Using VASP with PBEsol, we search for the pressure that brings the mean nearest-neighbour distance of BaTi2PbO6 (Fm-3m) to 2.0878 Å within 0.0030 Å. Only the settings 0, 4, 8, 12 and 16 GPa are admissible for the calculations.

At 8 GPa, the initial calculation yields 2.1123 Å. 16 GPa is chosen next because the value is too high and pressure usually brings the atoms closer together. This run gives 2.0885 Å. No further adjustment is required, as this result meets the tolerance.